Using GFN1-xTB in tblite, I searched for the biaxial strain in the (001) plane at which C (diamond) has a mean nearest-neighbour distance of 1.5259 Å, to within 0.0020 Å. The available runs cover -2, -1, 0, +1 and +2 % and nothing in between.

At 0 % the result is 1.5348 Å. With the value too high, I used what is known from physics: stretching a crystal usually moves its atoms apart. That pointed me to -2 %, and the run gave 1.5196 Å. The linear estimate from the last two points is -1.2 %. I take -1 % as the nearest available setting. It gives 1.5271 Å. That is close enough, so no further runs were needed.